### A screen of crystals of space group P-6m2 for a chosen minimum direct gap

Among 11 crystals of space group P-6m2, we look for a minimum direct gap of 1.19 eV, give or take 0.10 eV. The candidates are calculated one after another using HSE06@PBE in GPAW 26.7.0. The crystal structures were relaxed beforehand with rVV10.

The table below gives the known mean atomic mass of each candidate.

| candidate | mean atomic mass (u) |
|---|---|
| AlBN2 | 16.5 |
| AlN | 20.5 |
| ZnPbS2 | 84.2 |
| CdZnS2 | 60.5 |
| W3MoS8 | 75.3 |
| WMoTe4 | 131.7 |
| WMoS4 | 68.0 |
| BN | 12.4 |
| WMoTe2Se2 | 115.5 |
| WMoSe4 | 99.3 |
| WMo3Se8 | 92.0 |

We let earlier results for crystals of space group P-6m2 guide the choice. In those, the ones with a higher mean atomic mass mostly have a smaller minimum direct gap.

For CdZnS2, the first candidate, we obtain 1.30 eV. With the result above the target, the next choice is WMoS4, which has a higher mean atomic mass of 68.0 u. Its result is 1.94 eV. This time the rule of thumb fails: WMoS4 takes us further from the target, which shows that the mean atomic mass alone does not decide the outcome. We continue. We need to come down, so we try a higher mean atomic mass: WMo3Se8 at 92.0 u, which gives 1.81 eV. We need to come down, so we try a higher mean atomic mass: WMoTe2Se2 at 115.5 u, which gives 1.16 eV. This is close enough, so the search ends with this crystal after four runs.